## Setting the density of LiNbO2 (P6_3/mmc): a search over biaxial strain in the (10-10) plane

At which biaxial strain in the (10-10) plane does the density of LiNbO2 (P6_3/mmc) reach 5.99 g/cm³, within 0.02 g/cm³? This is answered with HSE06 calculations in the unnamed code. Runs are available only at -2, -1, 0, +1 and +2 %.

The first run, at 0 %, gives 5.81 g/cm³. The last result was too low. Given that stretching a crystal usually lowers its density, -2 % is chosen next. It yields 6.00 g/cm³. This is within tolerance. The search ends. The interpolated setting for exactly 5.99 g/cm³ is about -1.89 %.